For HfSn3O8 (Pmmm), runs with PBEsol in VASP were used to locate the pressure that gives a density of 8.44 g/cm³ ± 0.01 g/cm³. Calculations are available only at the following settings: 0, 1.5, 3, 4.5 and 6 GPa.

The search begins at 6 GPa, where the result is 8.63 g/cm³. As pressure raises the density, and the value obtained so far was too high, the search continued with 3 GPa. The result was 8.53 g/cm³.

On a straight line through the last two results, the target lies at approximately 0.3 GPa. At 0 GPa, the closest available setting, the value is 8.42 g/cm³. Between 0 GPa and 3 GPa the result passes the target. The intermediate setting 1.5 GPa is therefore tried, giving 8.47 g/cm³. For this entry no available setting is accepted. The target, 8.44 g/cm³, falls between the results at 0 GPa and 1.5 GPa, two neighbouring settings, and neither is within the tolerance. The closest value, 8.42 g/cm³, comes from 0 GPa. On a straight line between the two results the target corresponds to about 0.6 GPa.